**Search among crystals of space group I-4 for a set band gap**

Which of these 9 crystals of space group I-4 has a band gap of 1.687 eV, within 0.100 eV? We calculate the band gap one candidate at a time, using BLYP in Quantum ESPRESSO 7.5. All geometries come from a prior relaxation with PBEsol.

The table lists the known mean atomic mass of each candidate.

| candidate | mean atomic mass (u) |
|---|---|
| BAsO4 | 25.0 |
| LiZnPS4 | 33.1 |
| LiZnPSe4 | 59.9 |
| LiZnPTe4 | 87.7 |
| MgGa2GeN4 | 36.6 |
| Cu2ZnSnSe4 | 78.4 |
| GaInCu2Te4 | 102.8 |
| MgIn2GeN4 | 47.8 |
| Cu2ZnSnS4 | 54.9 |

Earlier results for crystals of space group I-4 show that a higher mean atomic mass mostly goes with a smaller band gap. This guides the choice.

First candidate: GaInCu2Te4. Its band gap is 0.232 eV. The value falls short. A crystal with a lower mean atomic mass should help. LiZnPTe4, at 87.7 u, gives 0.434 eV. Too low. We choose LiZnPSe4, with a lower mean atomic mass of 59.9 u. It gives 1.652 eV. This crystal fits the target 1.687 eV. The search ends here, after three runs.